# The Young's modulus of Na2O (antifluorite) as a function of pressure

At which pressure does the Young's modulus of Na2O (antifluorite) reach 102 GPa, within 1 GPa? I answer this question with calculations using PBEsol in VASP. Calculations are available only at the following settings: 0, 2.5, 5 and 7.5 GPa.

The first run, at 0 GPa, gives 79 GPa. I began at one end of the range of settings, and the result there was too low. All remaining candidates lie on the opposite side, so the second run uses 5 GPa. It gives 96 GPa.

On a linear estimate from the last two runs, the target lies at about 6.8 GPa. The next run was therefore at 7.5 GPa, which is as close as the settings allow, and it gives 102 GPa. With 102 GPa at 7.5 GPa, the target is reached, after three runs in all.

For reference, I collect every run from this section in the following table, in the order in which they were carried out.

```
pressure (GPa)  Young's modulus (GPa)
0                                  79
5                                  96
7.5                               102
```